# Selecting from crystals that contain scandium by their longitudinal speeds of sound

Among 12 crystals that contain scandium, we look for one whose longitudinal speed of sound comes to 6.38 km/s, allowing 0.20 km/s. The longitudinal speed of sound is obtained with LDA in Quantum ESPRESSO, candidate by candidate. Already available for all candidates is the mean atomic mass, listed in the following table.

| candidate | mean atomic mass (u) |
|---|---|
| BaScO2F (P4/mmm) | 46.7 |
| ScPt3 (Cu3Au type) | 157.5 |
| ScPt2 (cubic Laves) | 145.0 |
| Sc2ZnCd (Heusler) | 66.9 |
| YSc2InN4 (Pmm2) | 43.7 |
| Sc2Al3GaN6 (P3m1) | 27.1 |
| Sc2AlInN4 (P2/m) | 36.0 |
| ScGaNi2 (Heusler) | 58.0 |
| ScZr2B6 (R-3m) | 32.5 |
| ScCd (CsCl type) | 78.7 |
| Sc3PbS4 (Pm-3m) | 58.8 |
| ScInN2 (C2/m) | 46.9 |

Within crystals that contain scandium, earlier results show the longitudinal speed of sound mostly falling as the mean atomic mass rises, so that a higher mean atomic mass points to a lower longitudinal speed of sound. This guides the selection.

Calculated first, Sc2ZnCd has a longitudinal speed of sound of 4.94 km/s.

With the last value too low, Sc2AlInN4 is taken next, as its mean atomic mass (36.0 u) is lower. The calculation yields 8.52 km/s.

The linear estimate from the last two results is a mean atomic mass of about 54.5 u. Closest to this among those left is ScGaNi2 at 58.0 u, giving 5.64 km/s.

According to a straight line through the two most recent results, the target corresponds to a mean atomic mass of about 52.3 u. Of the crystals not yet calculated, ScInN2, with 46.9 u, lies nearest, and it gives 7.35 km/s.

No further candidate remains whose mean atomic mass lies between 46.9 u and 58.0 u, the range in which the results so far and the rule of the search locate a crystal with 6.38 km/s. The best approach to it was made by ScGaNi2, at 5.64 km/s, and the search is concluded.